### Choice of a crystal among crystals that contain lanthanum by formation energy

Among 12 crystals that contain lanthanum, which one reaches a formation energy of −0.8414 eV/atom within 0.1000 eV/atom? PBEsol calculations in the unnamed plane-wave code test one candidate at a time.

Earlier calculations give the volume per atom of each candidate:

| candidate | structure | volume per atom (Å³) |
|---|---|---|
| LaTeF | P6_3mc | 27.114 |
| LaIr3Si2 | P6/mmm | 16.543 |
| LaAgSeO | P3m1 | 22.847 |
| KLaH2 | P-3m1 | 19.400 |
| LaYV2O8 | I-4 | 12.396 |
| LaYNb2O8 | C2 | 12.824 |
| La2ZnPd2Sn | Pc | 22.803 |
| La6MgGa | P4/mmm | 29.910 |
| La6MgZn | P4/mmm | 30.087 |
| LaZn3C2 | P6/mmm | 13.339 |
| La6MgSi | P4/mmm | 29.259 |
| LaNbO4 | C2/m | 16.515 |

The search is guided by a trend seen in earlier results for crystals that contain lanthanum: where the volume per atom is larger, the formation energy is mostly higher as well. The first candidate is LaNbO4, with a formation energy of −3.0784 eV/atom. To raise the result, a crystal with a larger volume per atom is taken: LaTeF (27.114 Å³). Its result is −2.5443 eV/atom. Too low, so the search moves to a larger volume per atom. The choice is La6MgZn, with 30.087 Å³, which gives −0.0414 eV/atom. A straight line through the last two results puts the target at a volume per atom of about 29.137 Å³. Of the crystals left, La6MgSi comes nearest (29.259 Å³) and gives −0.1711 eV/atom. The search ends without a match. From the results so far and the rule that guided the search, the wanted crystal should have a volume per atom between 27.114 Å³ and 29.259 Å³, yet no untried candidate falls in that range. The closest result was −0.1711 eV/atom, for La6MgSi.